Finding a suitable minimum optical phonon frequency among crystals that contain magnesium

We have 10 crystals that contain magnesium and want one whose minimum optical phonon frequency is 149.7 cm⁻¹, give or take 5.0 cm⁻¹. The minimum optical phonon frequency is calculated with GPAW 26.7.0 at the PBEsol level, one crystal at a time. Earlier calculations give the volume per atom for every candidate, as shown here.

\begin{tabular}{lrr}
\hline
candidate & structure & volume per atom (Å³) \\
\hline
MgZnF4 & Cmmm & 11.247 \\
K2Mg2SbP & P4mm & 27.703 \\
MgSiO3 & R32 & 8.790 \\
MgCdSe2 & P-4m2 & 27.041 \\
Li2MgCd & F-43m & 18.770 \\
MgCu2SeS2 & I-4m2 & 19.689 \\
Mg3Zn3Se2S4 & P3m1 & 21.945 \\
MgTi3 & Cu3Au type & 17.298 \\
CaMgGe2O6 & R-3 & 12.324 \\
Mg2PCl & R3m & 24.761 \\
\hline
\end{tabular}

We can use earlier results for crystals that contain magnesium here: those with a larger volume per atom mostly have a lower minimum optical phonon frequency, so this guides the choice.

Our first calculation is for K2Mg2SbP, and it gives 85.7 cm⁻¹.

We are below the target, so we go to Mg3Zn3Se2S4, whose volume per atom is smaller at 21.945 Å³. This gives 32.0 cm⁻¹.

For Mg3Zn3Se2S4, the result moved away from the target, not towards it. The volume per atom clearly does not tell the whole story, so the search goes on. We are below the target, so we go to MgSiO3, whose volume per atom is smaller at 8.790 Å³. This gives 219.3 cm⁻¹.

The last two results define a straight line that reaches the target at a volume per atom of about 13.678 Å³. CaMgGe2O6, with 12.324 Å³, is the closest of the remaining crystals, and it gives 152.4 cm⁻¹.

That is close enough to the target of 149.7 cm⁻¹, so the search ends with this crystal.